**Crystals that contain germanium: locating a crystal by its band gap**

Among 13 crystals that contain germanium, I searched for a band gap of 0.67 eV within 0.10 eV, running r2SCAN+rVV10 in the unnamed plane-wave code for one candidate at a time. Structures were not relaxed at this level but taken from a PBEsol relaxation.

For guidance, the known mean atomic mass of every candidate is listed below.

| candidate | mean atomic mass (u) |
|---|---|
| Li2WGeO6 (P4/m) | 36.63 |
| Ag6MoGeS8 (Pm) | 67.02 |
| Zr2TiGe3O9 (Amm2) | 39.48 |
| Ni3PtGe4 (Pm) | 82.71 |
| CoNiSiGe (P2_1) | 54.59 |
| Si3GePbC5 (R3m) | 42.41 |
| MgTiGeO5 (Amm2) | 28.10 |
| Ti2Pt2Si3Ge (Pm) | 80.35 |
| CoAgGe2 (Pmn2_1) | 78.02 |
| Si5Ge3 (Cm) | 44.79 |
| SiGe2SnO8 (P-1) | 35.00 |
| GeSnSb2Te5 (Cm) | 119.21 |
| Si2Ge2PbC5 (R3m) | 46.87 |

Previous results for crystals that contain germanium say that a higher mean atomic mass mostly means a smaller band gap, at least within this group. The search relies on that. The calculated band gap of SiGe2SnO8, the first candidate, is 2.55 eV. Above target, so the next candidate has a higher mean atomic mass: CoAgGe2 at 78.02 u. It gives 0.00 eV. From a straight-line estimate the target should lie at a mean atomic mass of about 66.72 u. Next is Ag6MoGeS8 (67.02 u), giving 0.64 eV. This crystal meets the target within the tolerance. Total: three runs.